Finding the right share of Pt replaced by Ir for a target lattice parameter b of PdPtGe (Pm)

For PdPtGe (Pm), which share of Pt replaced by Ir brings the lattice parameter b to 3.5483 Å, give or take 0.0090 Å? We find out by running PBEsol in VASP 6.6.1. Keep in mind that the runs are limited to 0, 33.3, 66.7 and 100 %.

The first run, at 100 %, gives 3.7426 Å. We started at the edge of the range and landed too high. From here the search can only go one way, so we try 33.3 %. This gives 3.6820 Å. That step went the right way but not far enough, so we go further, to 0 %. It gives 3.5535 Å. That meets the target, so we stop after three runs.